We searched for the strain along [001] under uniaxial stress that gave Si2GeO6 (C2) a volume per atom of 13.799 Å³, within 0.010 Å³. The calculations used PET-OMat-S in UPET. We could run the calculations at -1, 0, +1 and +2 % and at no other settings.

The search began at 0 %, which gave 13.638 Å³. Stretching a crystal usually gives it more volume. The value so far was too low, so this fixed the side to search. We ran +1 % and obtained 13.718 Å³. We drew a straight line through the last two results. It hit the target near +2.0 %. We ran the closest setting, +2 %, and got 13.799 Å³. This was within the tolerance. The search stopped.